Matching a required maximum zone-centre phonon frequency without LO shift among crystals of space group P-3m1

The task is to find, among 9 crystals of space group P-3m1, one with a maximum zone-centre phonon frequency without LO shift of 177.4 cm⁻¹ within 20.0 cm⁻¹. Candidates are calculated one by one with SevenNet-l3i5 in SevenNet.

The volume per atom of each candidate is known from earlier calculations and is listed below.

| candidate | volume per atom (Å³) |
|---|---|
| Ni5CuSn6 | 17.6 |
| Sc2BN3 | 9.4 |
| LaTiAl2O6 | 11.6 |
| Sc2AlN3 | 10.5 |
| Nb2SnPb3O9 | 16.0 |
| SrCd2Sb2 | 31.6 |
| Sc2GaN3 | 10.9 |
| FeCo2Si6 | 12.9 |
| Sn3Te2S | 29.8 |

Earlier results for crystals of space group P-3m1 show that those with a larger volume per atom mostly have a lower maximum zone-centre phonon frequency without LO shift. This guides the choice among the candidates. First comes Nb2SnPb3O9. Its maximum zone-centre phonon frequency without LO shift is 745.1 cm⁻¹. Since the value lies above the target, SrCd2Sb2 is chosen next for its larger volume per atom of 31.6 Å³. It yields 113.5 cm⁻¹. A linear estimate from the last two results points to a volume per atom of about 30.0 Å³. The closest remaining candidate is Sn3Te2S, at 29.8 Å³, which gives 173.2 cm⁻¹. This is the crystal that was looked for, and the search stops here.